TiNbSiC (R3m): the pressure that gives the wanted density

Calculations with PBE in VASP 6.6.1 are used to find the pressure at which TiNbSiC (R3m) has a density of 5.58 g/cm³, to within 0.01 g/cm³. Calculations are available for 0, 2.5, 5 and 10 GPa only.

At 0 GPa, the first run yields 5.49 g/cm³.

The result is too low, and pressure raises the density. The next setting is therefore 2.5 GPa, for which 5.57 g/cm³ is obtained.

This result lies within the tolerance, so no further runs are made.